This search examines 12 crystals of space group P3m1 for a density of 5.228 g/cm³, with a tolerance of 0.100 g/cm³. Each candidate is calculated individually with PBE+D3(BJ), using GPAW 26.7.0. The following table gives the known mean atomic mass for every candidate.

\begin{tabular}{lr}
\hline
candidate & mean atomic mass (u) \\
\hline
VMoTe2Se2 & 93.3 \\
TiPtS4 & 61.9 \\
AuBiSe2 & 141.0 \\
W2MoSnS8 & 69.9 \\
ScAuSe2 & 100.0 \\
WMoTeSeS2 & 91.7 \\
Sn2TeSeS2 & 84.7 \\
Ta2W2Se3S5 & 93.9 \\
Ga8Te2Se5S & 77.5 \\
TaMo2SnSe3S5 & 74.1 \\
Ti2WMoS8 & 52.7 \\
HfWSe2S2 & 97.4 \\
\hline
\end{tabular}

Since earlier results for crystals of space group P3m1 show a higher density mostly where the mean atomic mass is higher, the candidates are chosen with this in view. AuBiSe2 is calculated first. Its density is 8.135 g/cm³. The value is above the target. A lower mean atomic mass is therefore sought, and WMoTeSeS2 (91.7 u) is calculated next, giving 7.881 g/cm³. This is too high, so a crystal with a lower mean atomic mass is taken next. The choice is Ti2WMoS8, with a mean atomic mass of 52.7 u, and it gives 4.922 g/cm³. A straight line through the last two results puts the target at a mean atomic mass of about 56.7 u. Of the remaining candidates, TiPtS4 comes closest, at 61.9 u, and gives 5.465 g/cm³. On the basis of the results so far and the rule that guided the search, the wanted crystal should have a mean atomic mass between 52.7 u and 61.9 u. None of the remaining untried candidates lies in that range, so the search ends here without a match. The closest result was that of TiPtS4, with 5.465 g/cm³.